We want the pressure at which the lattice parameter a of Al4CuRh (P4/mmm) comes to 4.163 Å, give or take 0.007 Å. Calculations with MACE-MPA-0 in MACE should tell us. We can run the calculations at 0, 3, 6, 9 and 12 GPa and at no other settings.

The first run, at 0 GPa, gives 4.274 Å. So far the result is too high. We know that pressure usually shortens the lattice parameters, so that points to 3 GPa as the next setting. It gives 4.234 Å. A straight line through the last two runs reaches the target at about 8.3 GPa. The nearest available setting is 9 GPa, which gives 4.167 Å. That result is within the tolerance, which wraps up the search after three runs.